Identifying, among crystals of four elements, a crystal of given effective hole mass

The aim is to identify, among 11 crystals of four elements, a crystal whose effective hole mass is 0.72 mₑ within 0.07 mₑ. Candidates are calculated sequentially with PBE, using CP2K 2026.2. The crystal structures had been relaxed beforehand with PBEsol. Earlier calculations give the following values of band gap for the candidates.

```
candidate    structure  band gap (eV)
Al4SbAs2P         Amm2           0.66
CsTlGe2Cl6      P4/mmm           0.61
TiSiSn2O8         P3m1           2.91
Al4In3As4P3        R3m           0.86
Sn3TeSe3S2          R3           0.36
Sc4ZnCdO8        F-43m           3.14
ZrTiGe2O6          R3m           2.45
Si2GeSnO8         P3m1           2.44
Ba2Ca3As2O2     I4/mmm           1.15
ZrHfPb2O6         I4mm           2.18
ScAl2BiO6           R3           2.81
```

The selection relies on a trend seen in earlier results for crystals of four elements: a larger band gap mostly accompanies a larger effective hole mass.

The first candidate is CsTlGe2Cl6, with a calculated effective hole mass of 0.06 mₑ.

With the value too low, the next choice is Ba2Ca3As2O2, whose band gap of 1.15 eV is larger. The calculation gives 0.86 mₑ.

Joining the two latest results by a straight line gives a band gap of roughly 1.06 eV for the target. Among those left, Al4In3As4P3, with 0.86 eV, lies nearest. Its result is 0.24 mₑ.

The band gap of the wanted crystal is expected to lie between 0.86 eV and 1.15 eV, according to the results to date and the rule that guided the search. No untried candidate falls within these bounds, so the search ends here. The closest value, 0.86 mₑ, was obtained for Ba2Ca3As2O2.